## Search over share of Mg replaced by Ca for a target volume per atom in MgC2 (P4_2/mnm)

For MgC2 (P4_2/mnm), we look for the share of Mg replaced by Ca that gives a volume per atom of 13.656 Å³ within 0.200 Å³, using PBEsol calculations in the unnamed plane-wave code. We restrict the calculations to the settings 0, 25, 50, 75 and 100 %, since the setup admits no others.

We begin with a run at 75 %. It gives 15.770 Å³. Too high. A single run gives no direction, so we add a run at 25 %, which yields 13.696 Å³. The result meets the target of 13.656 Å³ within the tolerance, so the search stops here.